Target: a band gap of 2.22 eV ± 0.10 eV, among 12 films that contain magnesium. Each band gap is calculated individually with PBE in VASP.

For each candidate, the mean nearest-neighbour distance is already known from previous calculations:

| candidate | crystal structure | film | mean nearest-neighbour distance (Å) |
|---|---|---|---|
| Mg4Te3Se(010) | Cm | 4.5 Å | 2.635 |
| MgPb2Te2Se(110) | I4mm | 6.3 Å | 2.854 |
| MgZn2SeS2(11-20) | P3m1 | 4.0 Å | 2.329 |
| MgCdSe2(10-10) | P6_3mc | 3.7 Å | 2.538 |
| CaMg2Bi2(0001) | P-3m1 | 15.2 Å | 2.983 |
| Mg6CdPb(0001) | – | 10 Å, Pb at the surface | 3.118 |
| Mg4ZnPd(100) | C2/m | 10.0 Å | 2.775 |
| MgCdO2(110) | P4/mmm | 11.5 Å | 2.210 |
| MgAl2(100) | Cmcm | 4.2 Å | 2.879 |
| MgZnCd2Te4(010) | Cm | 4.6 Å | 2.693 |
| MgCd3Te2Se2(11-20) | P3m1 | 9.0 Å | 2.672 |
| MgWO4(001) | P2/c | 5.0 Å | 1.818 |

For films that contain magnesium, earlier results link a larger mean nearest-neighbour distance to a smaller band gap in most cases. This trend guides which candidate is tried next.

Starting with Mg4ZnPd(100), we obtain a band gap of 0.00 eV. Below the target, so the search turns to a smaller mean nearest-neighbour distance. MgZn2SeS2(11-20), at 2.329 Å, yields 2.75 eV. A straight line through the two latest results suggests a mean nearest-neighbour distance of about 2.415 Å. The next run is for MgCdSe2(10-10), at 2.538 Å, and gives 2.20 eV. The search therefore ends here, with this crystal as the one sought.